Determination of the biaxial strain in the (010) plane that gives PdPtSi2 (Pmn2_1) a specified volume per atom

For PdPtSi2 (Pmn2_1), the biaxial strain in the (010) plane is varied until the calculated volume per atom equals 14.412 Å³ within 0.020 Å³. All runs use LDA in VASP 6.6.1. Only the following settings can be evaluated: -1, 0, +1 and +2 %.

The starting point is 0 %. The result there is 14.549 Å³. At this stage the result is too high. It is known that stretching a crystal usually gives it more volume. The search therefore moves to -1 %, where the value is 14.413 Å³. The result is close enough to the target, and the search stops after two runs.